The question considered here is which of 10 crystals that contain platinum has a transverse speed of sound of 1.51 km/s, within 0.07 km/s. The transverse speed of sound is calculated for one candidate at a time with MACE-MPA-0 in MACE.

The mean atomic mass is already known for each candidate and is listed below:

```
candidate,structure,mean atomic mass (u)
VPt4Ge,P-6m2,150.65
Al8Co4Ni2PtRh,I4/mmm,54.19
Ga3In5Pt4,P-43m,130.30
Fe4NiPd2Pt,C2/m,86.25
MnCo4Ni2Pt,I4/mmm,75.39
PtIrW2,Pmm2,188.75
Nb12AlAgPt2,P2/m,102.49
PdPtS2,P2/m,91.41
VPt2Si3,Pmc2_1,87.56
Pt2PbO3,Cmmm,107.56
```

Among crystals that contain platinum, a higher mean atomic mass has generally gone together with a lower transverse speed of sound in earlier results, and the search makes use of this.

The search begins with Ga3In5Pt4. Its transverse speed of sound is calculated to be 1.34 km/s.

The value lies below the target. The search therefore turns to Pt2PbO3, whose mean atomic mass of 107.56 u is lower, and obtains 1.48 km/s.

This crystal is the one sought, and the search concludes after two runs.